The task is to find, among 11 crystals of three elements, a crystal whose longitudinal speed of sound is 3.5 km/s to within 0.1 km/s. The longitudinal speed of sound is computed with RPBE in SIESTA 5.4.2, one crystal after another. The mean nearest-neighbour distance of every candidate is already known from previous calculations. The values are collected here:

```
candidate,structure,mean nearest-neighbour distance (Å)
NiPtRu2,P4/mmm,2.67
SrZrO3,cubic perovskite,2.28
ZrSnO3,cubic perovskite,2.27
CaPdBr6,R-3,2.60
Hf2SN2,P6_3/mmc,2.27
In2AsP,P3m1,2.65
Zn2SeS,P-4m2,2.43
CdPb2Se3,P-3m1,3.05
LiLa2Rh2,P4/mbm,2.96
In4Sb3As,P-43m,2.82
In3AsP2,Imm2,2.63
```

Previous results for crystals of three elements indicate that the longitudinal speed of sound is mostly lower when the mean nearest-neighbour distance is larger. That helps us choose among the candidates.

The first calculation, for NiPtRu2, gives 5.5 km/s.

The value exceeds the target, so CdPb2Se3, with a larger mean nearest-neighbour distance of 3.05 Å, comes next and gives 3.1 km/s.

Fitting a straight line to the last two results points to a mean nearest-neighbour distance of about 2.99 Å. The nearest candidate left is LiLa2Rh2 with 2.96 Å, and we find 3.5 km/s.

This crystal matches the target of 3.5 km/s, and the search ends after three runs.